Which of 9 crystals of two elements has a Drude plasma energy of 8.122 eV, within 0.200 eV? The Drude plasma energy is calculated for one candidate at a time with LAK in VASP. For each candidate, the Fermi velocity has already been calculated. These values are as follows.

| candidate | structure | mean Fermi velocity (×10⁵ m/s) |
|---|---|---|
| MoC | WC type | 5.524 |
| PtRu | WC type | 3.524 |
| TiAl | P4/mmm | 4.212 |
| LiBi | P4/mmm | 13.012 |
| VW | CsCl type | 5.391 |
| TiH2 | fluorite | 1.956 |
| NbC | rock salt | 8.414 |
| VMo | CsCl type | 5.632 |
| TiFe | CsCl type | 5.199 |

Earlier results for crystals of two elements show that those with a higher Fermi velocity mostly also have a higher Drude plasma energy. This relation guides the choice of the next candidate.

For the first candidate, TiH2, the Drude plasma energy comes out as 2.869 eV.

The result is too low, so a crystal with a higher Fermi velocity is taken next: NbC, with a Fermi velocity of 8.414 ×10⁵ m/s. It gives 7.611 eV.

The last value being too low, LiBi follows, with a higher Fermi velocity of 13.012 ×10⁵ m/s. It returns 8.349 eV.

The search ends without a match. Based on the results so far and the rule guiding the search, the wanted crystal should have a Fermi velocity between 8.414 ×10⁵ m/s and 13.012 ×10⁵ m/s, yet none of the untried candidates falls in that range. The closest result was that of LiBi, at 8.349 eV.